Searching crystals of space group F-43m for a given formation energy

The search covers 10 crystals of space group F-43m. For each candidate, the unnamed code calculates the formation energy with PBEsol. The target is -1.9286 eV/atom, with a tolerance of 0.0800 eV/atom.

Earlier calculations provide the starting data. The table lists the mean nearest-neighbour distance for each candidate.

```
candidate   mean nearest-neighbour distance (Å)
Cu8SeSO2                                   1.88
CuAgRhRu                                   2.62
BaCaInRuO6                                 2.13
NiCu2Pt                                    2.51
LiHf4CuS8                                  2.36
LiTi4CuS8                                  2.30
MgIn4HgS8                                  2.53
Au5Sn                                      2.88
LiZr4CuS8                                  2.37
EuHfAgWO6                                  2.13
```

For crystals of space group F-43m, earlier results show a trend. Where the mean nearest-neighbour distance is larger, the formation energy is mostly higher. The choice of candidates follows this trend.

LiTi4CuS8 is calculated first. It gives -1.3337 eV/atom. The target is lower than this result. The next choice is BaCaInRuO6, whose mean nearest-neighbour distance is smaller, at 2.13 Å. It gives -1.9218 eV/atom. The target of -1.9286 eV/atom is met by BaCaInRuO6, with -1.9218 eV/atom.